The ionisation energy of films that contain mercury: a search for a set value

We look for an ionisation energy of 4.46 eV, within 0.06 eV, among 12 films that contain mercury. Each candidate is calculated separately. The method is PBEsol, the program GPAW. The mean nearest-neighbour distance of every candidate is known from earlier calculations. Here they are.

```
candidate       crystal structure                    film  mean nearest-neighbour distance (Å)
Zn2CdHgS4(010)                 Cm                   9.9 Å                                 2.34
TlHgSe(001)                     –  7 Å, Tl at the surface                                 2.91
K4HgP2(11-20)                R-3m                  14.0 Å                                 2.84
CdHgSeS(11-20)                R3m                   4.2 Å                                 2.49
HgSnN2(11-20)                P3m1                   5.3 Å                                 2.04
CdHg2Te2S(010)                  –  14 Å, S at the surface                                 2.66
Zn2HgSeS2(100)               Imm2                   7.9 Å                                 2.34
Hg2SeS(11-20)                P3m1                   6.4 Å                                 2.52
Cd2HgTe2S(010)               Imm2                   4.5 Å                                 2.61
HgSe(11-20)              wurtzite                   4.3 Å                                 2.55
ZnHgS2(11-20)                P3m1                   3.9 Å                                 2.30
HgS(110)              zinc blende                  16.7 Å                                 2.51
```

Earlier results for films that contain mercury show a pattern. Those with a larger mean nearest-neighbour distance mostly have a lower ionisation energy. We use this to choose the next candidate.

1. Our first choice is Hg2SeS(11-20). The calculated ionisation energy is 5.68 eV.
2. Too high. We need a larger mean nearest-neighbour distance, so we take K4HgP2(11-20) (2.84 Å). It gives 2.81 eV.
3. A linear estimate through the two most recent results gives a mean nearest-neighbour distance of about 2.66 Å. Of the candidates still available, CdHg2Te2S(010) lies nearest at 2.66 Å, and its result is 5.28 eV.

The search ends here without a match. From the results so far and the rule behind the search, the wanted crystal should have a mean nearest-neighbour distance between 2.66 Å and 2.84 Å. No untried candidate falls in that range. The closest result was that of CdHg2Te2S(010), at 5.28 eV.